The question taken up next concerns GaAlN2 (P3m1): which biaxial strain in the (11-20) plane gives it a minimum direct gap of 4.30 eV, to within 0.03 eV? It is settled by calculations with HSE06@PBE in GPAW 26.7.0. For the structures themselves, a prior relaxation with PBEsol was used. Calculations are available at -1, 0, +1 and +2 % and at no other settings.

We begin at 0 %, where the calculation yields 4.20 eV. This is too low. Since a single run does not show in which direction to move, a second run is made at +2 %. It gives 3.78 eV. Going in the opposite direction, to -1 %, gives 4.29 eV, since the previous step had led the wrong way. That is close enough to the target of 4.30 eV, so no further run is needed.